The aim here is to find the share of Te replaced by S for which MgTe (wurtzite) has a transverse speed of sound of 2.04 km/s, to within 0.07 km/s. Calculations were carried out with VASP at the r2SCAN level. Runs are available at 0, 25, 50, 75 and 100 % and at no other settings.

We began at 100 %, which yields 3.19 km/s. Since the first run was made at an extreme setting and the value obtained was too high, the remaining settings all lie on one side. Of these, 50 % is the next, and it gives 2.27 km/s.

The change is in the correct direction but too small. A run at 0 %, further along, gives 1.89 km/s. From the last two runs, a linear estimate puts the target at approximately 20 %. At 25 %, the closest available setting, the value is 2.06 km/s. With the target of 2.04 km/s now matched within the tolerance, the search ends after four runs.